Finding a target effective electron mass among crystals with the cubic perovskite structure

The search covers 14 crystals with the cubic perovskite structure and looks for an effective electron mass of 0.25 mₑ ± 0.01 mₑ. Each candidate gets its own GLLB-SC calculation in GPAW 26.7.0. These calculations use structures relaxed earlier with r2SCAN. The table lists the minimum direct gap of every candidate, taken from earlier calculations.

| candidate | minimum direct gap (eV) |
|---|---|
| BaSnO3 | 3.2 |
| CsPbCl3 | 3.6 |
| CsPbBr3 | 3.0 |
| PbZrO3 | 4.7 |
| CsPbI3 | 2.4 |
| CsCdF3 | 7.4 |
| CsPbF3 | 5.2 |
| RbPbCl3 | 3.5 |
| HfPbO3 | 4.7 |
| SnPbO3 | 4.6 |
| CaSnO3 | 4.9 |
| BaZrO3 | 6.3 |
| KCdF3 | 8.0 |
| KPbBr3 | 2.9 |

For crystals with the cubic perovskite structure, earlier results link a larger minimum direct gap to a larger effective electron mass in most cases. The search uses this to pick candidates. We start with CsPbF3. Its effective electron mass comes out as 0.50 mₑ. The result exceeds the target. We move to a smaller minimum direct gap and pick CsPbI3 (2.4 eV), which gives 0.20 mₑ. A straight line through the last two results puts the target at a minimum direct gap of about 2.9 eV. Of the remaining candidates, KPbBr3 comes closest (2.9 eV) and gives 0.25 mₑ. The result matches the target of 0.25 mₑ within the tolerance. This is the crystal the search looks for.